**The maximum zone-centre phonon frequency without LO shift of Mg2Si (antifluorite) and the biaxial strain in the (001) plane needed to reach a given value**

Our aim is to find the biaxial strain in the (001) plane at which Mg2Si (antifluorite) has a maximum zone-centre phonon frequency without LO shift of 286.23 cm⁻¹, within 1.00 cm⁻¹. To this end we carry out a series of r2SCAN calculations in VASP. In answering this, we are restricted to the settings at which a run can be made, namely -2.25, -1.5, -0.75 and 0 %.

At -0.75 %, the first calculation gives a value of 292.72 cm⁻¹.

That lies above the target. With only one run we do not yet know which way to move, so we add a run at -1.5 %, which yields 299.20 cm⁻¹.

By a linear estimate from the last two runs, the target should lie at about 0.00 %. The run at 0 %, the nearest setting available, gives 286.22 cm⁻¹.

Since this is within the tolerance of the target, the search ends at this point.